The aim is the strain along [0001] under uniaxial stress at which AlGa2As2P (P3m1) has a maximum zone-centre phonon frequency without LO shift of 396.33 cm⁻¹, within 2.00 cm⁻¹. Runs with PBE in the unnamed plane-wave code are used to find it. Runs are available only at -2.4, -1.2, 0, +1.2 and +2.4 %.

A first calculation at 0 % yields 414.14 cm⁻¹.

The value is above the target. To find the direction, a second run is made at +1.2 %, giving 404.75 cm⁻¹.

A linear estimate points to roughly +2.3 %, so the next run is at the nearest setting, +2.4 %. It gives 394.93 cm⁻¹.

The target of 396.33 cm⁻¹ is met within the tolerance, and the search is complete.